Which of 12 crystals of space group P3m1 has a density of states near the Fermi level of 0.87 states/eV per atom, within 0.01 states/eV per atom? To answer this, we run vdW-DF-cx calculations in SIESTA, one candidate at a time. The calculations use crystal structures that we relax beforehand with rev-vdW-DF2. The following table gives the mean atomic mass for each candidate, which is known before the search.

| candidate | mean atomic mass (u) |
|---|---|
| WSnTe4 | 135 |
| CrTeSe | 86 |
| ZrWTe3Se | 123 |
| ReSnTe4 | 136 |
| AuBIN | 87 |
| TaSi4Ge2C3 | 47 |
| TiMoTe2Se2 | 93 |
| TiMoTe3Se | 101 |
| ZrSi4Ge2C3 | 38 |
| Si4Ge2PbC3 | 50 |
| Si4Ge2SnC3 | 41 |
| VMoTe2Se2 | 93 |

Earlier results show a trend for crystals of space group P3m1. When their mean atomic mass is higher, their density of states near the Fermi level is mostly higher as well, so I let this guide the choice.

Our first calculation treats CrTeSe and gives a density of states near the Fermi level of 0.51 states/eV per atom. Since the last value is too low, the next candidate is ReSnTe4, with a higher mean atomic mass of 136 u. We obtain 0.87 states/eV per atom. The search stops here, after two runs, because this crystal meets the target closely enough.